The task is to find the share of Si replaced by In that brings the lattice parameter c of Ni3PdSi4 (Pm) to 5.985 Å, within 0.010 Å. Each run is a calculation with PBE in CP2K. The allowed settings are 0, 6.25, 12.5 and 25 %, and no others.

Start with a run at 6.25 %. This gives 5.859 Å. The value falls short of the target. We do not yet know the direction of change, so a second run is made at 25 %. The result is 6.036 Å. The target lies between the results at 6.25 % and 25 %. So we try 12.5 %, which lies between them. It gives 5.986 Å. That is close enough to 5.985 Å. No further run is needed. The exact target of 5.985 Å would correspond, by interpolation, to about 12.45 %.